The task is to find one of 12 crystals of space group I-42d whose volume per atom is 34.9 Å³, within 0.8 Å³. The volume per atom is obtained from calculations with rev-vdW-DF2 in CP2K, made for a single candidate at a time.

The mean atomic mass is already known for every candidate and is listed in the table below.

```
candidate,mean atomic mass (u)
ZnSnSb2,107
GaInN2,53
InBN2,38
AlAgTe2,98
ZnSnP2,62
SiTe2,94
AuBS2,68
InAuTe2,142
LiBS2,20
AlAuTe2,120
AlCuS2,39
LiGaSe2,59
```

Previous calculations on crystals of space group I-42d indicate that the volume per atom is mostly larger where the mean atomic mass is higher. This relation, limited to crystals of space group I-42d, is used to choose the next candidate.

1. The search starts with InBN2, and the result is 9.8 Å³.
2. Being too low, this points towards a higher mean atomic mass. The candidate InAuTe2, with a mean atomic mass of 142 u, gives 34.5 Å³.

This is the crystal that was sought, and the search ends here.